Finding a wanted density among crystals of space group P-6m2

Aim: among 9 crystals of space group P-6m2, find one with a density of 10.297 g/cm³, within 0.300 g/cm³. Candidates are calculated one by one with PBEsol in VASP 6.6.1.

The table gives the known mean atomic mass for every candidate.

```
candidate  mean atomic mass (u)
LiNbO2                       33
Cr4GaInC2                    52
Pd4GePb                     118
Mn3Pt2W3                    138
RbBa2PCl2                    77
CdGeAs4C2                    64
Y5GaN6                       50
Mg3Te2Se                     68
DyFePd4                     107
```

For crystals of space group P-6m2, earlier results suggest that the density is mostly higher where the mean atomic mass is higher, so the choice follows the mean atomic mass.

1. The search starts with Y5GaN6, which gives 5.184 g/cm³.
2. Since the result falls short of the target, the next candidate is chosen with a higher mean atomic mass. This is RbBa2PCl2, with a mean atomic mass of 77 u, and its calculation yields 3.681 g/cm³.
3. Moving away from the target, RbBa2PCl2 shows that mean atomic mass is not the only factor. The search goes on. To go up, the next choice is Mn3Pt2W3, whose mean atomic mass of 138 u is higher. It gives 16.738 g/cm³.
4. A straight line through the two latest results reaches the target at a mean atomic mass of about 108 u. Next is DyFePd4, the closest left at 107 u, giving 10.504 g/cm³.

This is the crystal that was wanted, and the search ends.